Out of 14 films that contain tin, which one comes to a surface energy of 1.54 J/m², within 0.04 J/m²? We check the candidates one after another with SevenNet-l3i5 in SevenNet. From previous calculations, the candidates have these values of mean nearest-neighbour distance:

| candidate | crystal structure | film | mean nearest-neighbour distance (Å) |
|---|---|---|---|
| TiFe2Sn(110) | Heusler | 4.2 Å | 2.4775 |
| GeSn2N4(010) | P2_1/m | 5.0 Å | 1.9309 |
| SnSe(110) | rock salt | 12.6 Å | 2.8315 |
| BaAg2SnS4(001) | I222 | 4.2 Å | 2.5210 |
| LiAuSn(11-20) | P6_3/mmc | 7.1 Å | 2.7777 |
| Ti3Sn2Sb2(001) | C2/m | 5.4 Å | 2.7550 |
| SnPbTe2(110) | P4/mmm | 6.4 Å | 3.0016 |
| AuSn4(110) | Ccce | 8.7 Å | 2.8520 |
| TiSnPb2O6(100) | I4/m | 11.4 Å | 2.0573 |
| PbSnS2(110) | P4/mmm | 11.8 Å | 2.6662 |
| Zn2SnO4(010) | Pbam | 4.9 Å | 1.9461 |
| SrSnO3(001) | Pnma | 5.8 Å | 2.0945 |
| Sn2Te5(100) | C2/m | 5.8 Å | 2.9059 |
| Cd2SnF6(100) | I4/mmm | 5.9 Å | 2.3169 |

The choice is guided by a pattern seen earlier in films that contain tin. Those whose mean nearest-neighbour distance is larger mostly have a lower surface energy.

First up is AuSn4(110), and its surface energy is 0.23 J/m². That is too low, so the next pick has a smaller mean nearest-neighbour distance: GeSn2N4(010), at 1.9309 Å. It gives 1.52 J/m². This crystal fits the target of 1.54 J/m², and the search ends here.